We search 13 crystals of space group R-3m for a formation energy of −0.83 eV/atom, with a tolerance of 0.07 eV/atom. Candidates are calculated one by one using PBEsol in VASP 6.6.1.

The following table gives the known mean atomic mass for each candidate.

| candidate | mean atomic mass (u) |
|---|---|
| Ti3WC4 | 46.9 |
| Y2AlIn2N5 | 50.4 |
| Fe6SiPb | 71.3 |
| Cd6AsP3 | 84.2 |
| TaVC2 | 64.0 |
| TlAgO2 | 86.1 |
| Li4Fe3NiO8 | 23.9 |
| Zr2SiC | 55.6 |
| Li7AgO4 | 18.4 |
| Zr2Nb2C3N | 52.3 |
| Co3Ru4 | 83.0 |
| In2GeTe4 | 116.1 |
| Sr3V2O8 | 37.9 |

Earlier results for crystals of space group R-3m suggest a rule. Those with a higher mean atomic mass mostly show a higher formation energy, and this steers the choice. The search begins with Zr2Nb2C3N, which gives −0.93 eV/atom. The result falls short of the target. We pick a crystal with a higher mean atomic mass, Zr2SiC at 55.6 u, and obtain −0.79 eV/atom. This crystal is the one that was looked for, and the search ends.